Among 9 crystals of space group Cm, a crystal is sought with a minimum direct gap of 1.588 eV, within a tolerance of 0.070 eV. The minimum direct gap of each candidate is calculated in turn with PBEsol, using Quantum ESPRESSO 7.5. The table below lists the volume per atom of each candidate, taken from earlier calculations.

| candidate | volume per atom (Å³) |
|---|---|
| Mg2SiGeO6 | 9.681 |
| AlGaSe3 | 21.997 |
| Mg2CdHgTe4 | 33.927 |
| ScAlGa2In2N6 | 12.952 |
| Ga3AsP2 | 20.918 |
| Cs2Ge2Br3Cl3 | 31.919 |
| ScAl2InN4 | 12.552 |
| ZrTi3O8 | 12.055 |
| AlGa3As3P | 22.073 |

Earlier results for crystals of space group Cm show that those with a larger volume per atom mostly have a smaller minimum direct gap, and this guides the choice of candidates.

1. The first candidate is AlGa3As3P, for which the minimum direct gap comes out as 0.898 eV.
2. Since the value falls short of the target, the next candidate should have a smaller volume per atom. The choice falls on ScAlGa2In2N6 (12.952 Å³), which gives 1.450 eV.
3. A linear estimate from the last two results suggests a volume per atom of roughly 10.672 Å³. Among the candidates left, Mg2SiGeO6 (9.681 Å³) is nearest, and its calculation yields 3.439 eV.
4. A straight line through the last two results places the target at a volume per atom of about 12.725 Å³. Of the remaining candidates, ScAl2InN4 comes closest, with 12.552 Å³, and gives 2.387 eV.

The search concluded without a result after four runs. Taken together with the guiding criterion, the computed values indicate a volume per atom between 12.552 Å³ and 12.952 Å³ for the sought crystal, but no untried candidate lies within that range. Of the crystals studied, ScAlGa2In2N6 came nearest, with 1.450 eV.